The task: find the biaxial strain in the (001) plane that gives Na2La2Ti3O10 (I4/mmm) a volume per atom of 12.488 Å³, within 0.030 Å³. We calculate with PBEsol in VASP. We restrict the search to the settings we can compute, which are 0, +1.5, +3 and +4.5 %.

Run one uses 0 % and yields 12.282 Å³. Physics points the way here: stretching a crystal usually gives it more volume. With the value too low, we pick +1.5 %. The result is 12.478 Å³. This meets the target of 12.488 Å³. The search ends.